### Finding the pressure that brings Mn3Al6CoCu2 (P4/mmm) to a chosen maximum atomic spin moment

This search asks which pressure gives Mn3Al6CoCu2 (P4/mmm) a maximum atomic spin moment of 2.094 μB, to within 0.020 μB. Each step is a PBEsol calculation in FLEUR MaX-R8.1. Only the settings 0, 5, 10 and 20 GPa are available for calculation.

The first run, at 5 GPa, gives 1.968 μB. Too low. To find the direction, we add a run at 20 GPa and obtain 1.743 μB. A linear estimate places the target around -3.4 GPa. We take the nearest setting, 0 GPa, and obtain 2.102 μB. This result lies close enough to the target of 2.094 μB, and the search ends after three runs.